This section asks which biaxial strain in the (001) plane gives NbSiC2 (Pm) a density of 4.846 g/cm³, within 0.010 g/cm³. Each run is an r2SCAN calculation in VASP. Runs can be carried out at 0, +1.2, +2.4 and +3.6 % but not in between or beyond these settings.

At 0 %, the starting point, the result is 5.014 g/cm³. It is well established that stretching a crystal usually lowers its density. With the current value too high, the sensible next choice is +1.2 %, and it yields 4.942 g/cm³. A straight line through the last two runs reaches the target at about +2.8 %. The nearest available setting is +2.4 %, which gives 4.878 g/cm³. We are heading in the right direction but are not there yet. A run at +3.6 %, further along, gives 4.813 g/cm³. This search finds no suitable setting. The closest result is 4.878 g/cm³, from +2.4 %, and it belongs to the neighbouring pair +2.4 % and +3.6 %, whose results lie on either side of the target of 4.846 g/cm³ without either being within the tolerance. A straight line between them reaches the target at roughly +3.0 %.